## Finding the pressure at which MgSnO2 (P4mm) reaches a target lattice parameter a

For MgSnO2 (P4mm), which pressure brings the lattice parameter a to 3.81 Å? We accept a result within 0.01 Å. Calculations are done with PBE+D3(BJ), using VASP. The available settings are 0, 2, 4 and 6 GPa. No other values can be run.

At 2 GPa, the first run gives 3.84 Å.

So far the value is too high. Physics helps here: pressure usually shortens the lattice parameters. The next run therefore uses 6 GPa and gives 3.81 Å. This is within the tolerance. The search ends after two runs.